# Setting the minimum direct gap of TaVSe5 (Pm) through the biaxial strain in the (001) plane

The minimum direct gap of TaVSe5 (Pm) is to be brought to 0.742 eV, within 0.005 eV. The required biaxial strain in the (001) plane is found by runs with HSE03, done in VASP. A separate method, PBE+D3(BJ), was used earlier to relax the structures. No settings other than -1, 0, +1 and +2 % can be used for the runs.

The starting point is 0 %. There, 0.763 eV is found. This is too high. From one run, the direction is not known. So a second run is made at −1 %. It gives 0.743 eV. The result is close enough to 0.742 eV, and the search is complete.